Locating the biaxial strain in the (0001) plane at which Ta4CN (P31m) attains a given volume per atom

We sought the biaxial strain in the (0001) plane at which the volume per atom of Ta4CN (P31m) reaches 13.894 Å³ to within 0.010 Å³, using SevenNet-0 calculations in SevenNet 0.13.0. Runs are available at -1, -0.5, 0, +0.5 and +1 % and at no other settings.

The search started at +1 %, where the value obtained was 13.953 Å³.

The value obtained so far was too high. Since stretching a crystal usually gives it more volume, the next run used 0 %, which gave 13.844 Å³.

From a linear estimate through the last two runs, the target should be reached at roughly +0.46 %. At +0.5 %, the closest accessible setting, the value was 13.897 Å³.

With this value inside the tolerance, the search was concluded.